The question is which biaxial strain in the (0001) plane brings the density of In2AsP (R3m) to 5.32 g/cm³, within 0.02 g/cm³. Runs with PBEsol in VASP 6.6.1 are used to find it. The available runs cover the settings -2, -1, 0, +1 and +2 %. No other setting can be run.

The search begins at +2 %, which gives 5.06 g/cm³. It is known that stretching a crystal usually lowers its density. With the current value too low, this fixes the side on which the next setting lies. The run at 0 % gave 5.20 g/cm³. The last two runs suggest, by a linear estimate, a setting of about -1.7 %. The closest available one is -2 %. It gives 5.35 g/cm³. The target falls between the values obtained at -2 % and 0 %. A run at -1 %, which lies in between, gives 5.27 g/cm³. The target of 5.32 g/cm³ is not reached within the tolerance by any available setting. It lies between the results for -2 % and -1 %, which are neighbours in the range. The result for -2 % is nearer, at 5.35 g/cm³. A linear estimate puts the target at about -1.6 %.